# Na2TaNbO6 (R3): setting the in-plane stress by biaxial strain in the (0001) plane

Using SevenNet with SevenNet-l3i5, we look for the biaxial strain in the (0001) plane at which the in-plane stress of Na2TaNbO6 (R3) comes to -5.58 GPa, to within 0.50 GPa. At settings other than -2, -1, +1 and +2 %, no runs can be done.

Starting at +2 % yields 5.27 GPa.

So far the result is too high. Because more stretching needs more tensile stress, the search turns to +1 %. The run there gives 2.68 GPa.

Following a straight line through the last two runs leads to about -2.2 %. At -2 %, nearest to that, the result is -5.55 GPa.

The target of -5.58 GPa is met within the tolerance, and the search is complete after three runs.